Here it is shown how the biaxial strain in the (001) plane can be found at which the in-plane stress of Ta3V (P2/m) equals 1.98 GPa to within 0.20 GPa. Each run is a calculation with PET-OMAD-S in UPET 0.3.1. Calculations can be run only at the following settings: -1.6, -0.8, +0.8 and +1.6 %.

The first run is made at -0.8 %, and a value of -0.86 GPa is obtained. A value that is too low has been obtained. As more stretching needs more tensile stress, the next run is made at +1.6 %. This run yields 2.05 GPa. This is within the tolerance, so the search is complete. If the runs are interpolated, exactly 1.98 GPa would be reached at about +1.542 %.